The aim was to find the thickness of a film with (11-20) faces at which the electron affinity of MgCdSeS (P3m1) reached 3.72 eV, within 0.03 eV. Each run was an r2SCAN calculation in the unnamed plane-wave code. No runs were possible at settings other than 4.2, 8.3, 12.5 and 16.7 Å.

The first calculation was done at 16.7 Å and gave 3.94 eV.

The value from the first run, made at the edge of the available settings, was too high. This left settings on one side only. 8.3 Å came next and gave 3.71 eV.

Since this lay within the tolerance, the search was complete.